**Among crystals of two elements, one with the right volume per atom**

The search covers 12 crystals of two elements, looking for one with a volume per atom of 12.3 Å³, within 0.8 Å³. Each candidate is calculated separately with r2SCAN in GPAW. The mean atomic masses of all candidates are known from the start:

| candidate | structure | mean atomic mass (u) |
|---|---|---|
| Cu3Au | Cu3Au type | 97 |
| TeO2 | P4_32_12 | 53 |
| Ru3Ge2 | P-6m2 | 90 |
| SiSn | P3m1 | 73 |
| MnSi2 | I4/mcm | 37 |
| BaPb3 | Cu3Au type | 190 |
| BeF2 | P6_222 | 16 |
| LuCd | CsCl type | 144 |
| Cs3Sr | Cu3Au type | 122 |
| SiC | zinc blende | 20 |
| Na3As | Fm-3m | 36 |
| Mg5Au | R32 | 53 |

Within crystals of two elements, earlier results link a higher mean atomic mass to a larger volume per atom in most cases. That link steers the choice. First up is TeO2, which gives 14.9 Å³. The result lies above the target. We move to a crystal with a lower mean atomic mass, MnSi2 (37 u), and get 12.3 Å³. This crystal meets the target, and the search stops here.